Which biaxial strain in the (0001) plane gives ZrTa6C7 (R-3m) the density we want

For ZrTa6C7 (R-3m), I searched for the biaxial strain in the (0001) plane that gives a density of 12.84 g/cm³, within 0.02 g/cm³. The runs used PET-OMat-S in UPET 0.3.1. The runs are limited to -1.5, -0.75, 0, +0.75 and +1.5 %.

Starting at 0 %, I got 13.07 g/cm³. The current value is too high. The relevant fact here is that stretching a crystal usually lowers its density. Following it, the next setting is +0.75 %. That run gives 12.95 g/cm³.

A linear estimate through the last two runs points to about +1.44 %. +1.5 % is the nearest setting available, and it gives 12.83 g/cm³. That result meets the target within the tolerance. No further runs are needed.